Which of the sheets that contain sulfur has the electron affinity I want?

The question now is which of 15 sheets that contain sulfur has an electron affinity of 5.27 eV, to within 0.07 eV. I calculate the electron affinity with LAK in VASP 6.6.1, one candidate at a time.

The table below lists the band gap of every candidate, taken from earlier calculations.

| candidate | band gap (eV) |
|---|---|
| Sc2Ge2S5 | 1.6 |
| AlS | 2.3 |
| Pt2SnTe2Se2S2 | 1.6 |
| Sc2Pb2S5 | 1.3 |
| GeS2 | 2.1 |
| HfS2 | 2.1 |
| SrBiS2F | 1.4 |
| InS | 2.2 |
| Pt2SnTe4S2 | 1.4 |
| Hf2TiSe3S3 | 0.9 |
| Pt2SnSe4S2 | 2.1 |
| Zr2TiSe3S3 | 0.9 |
| Bi2S3 | 1.7 |
| PtS2 | 2.2 |
| GaS | 3.0 |

Earlier results tell me that, for sheets that contain sulfur, the electron affinity mostly goes down when the band gap goes up. This guides which candidate I try next.

My first choice is InS, with a result of 4.45 eV. The value falls short, so I look for a smaller band gap and pick SrBiS2F, at 1.4 eV. Its result is 4.03 eV. The result for SrBiS2F moved away from the target, against the rule of thumb, so the band gap is not all that matters. I carry on with the search. Since the value lies below the target, I choose a crystal with a smaller band gap. This is Hf2TiSe3S3 (0.9 eV), which gives 5.23 eV. That is within the tolerance, so this is the crystal I was looking for.